For Sn2Pb3Te3Se2 (Imm2), we look for the share of Se replaced by S that gives a mean nearest-neighbour distance of 3.12 Å, accepting a deviation of 0.01 Å. The runs are done with MACE 0.3.16 at the MACE-MPA-0 level. Keep in mind that calculations are possible at 0, 25, 50, 75 and 100 % and at no other settings.

The starting point is 25 %, with a result of 3.10 Å.

The value is below the target. A single run does not show the direction, so we try 0 % next and obtain 3.12 Å. With this, the target of 3.12 Å is met within the tolerance, and the search stops.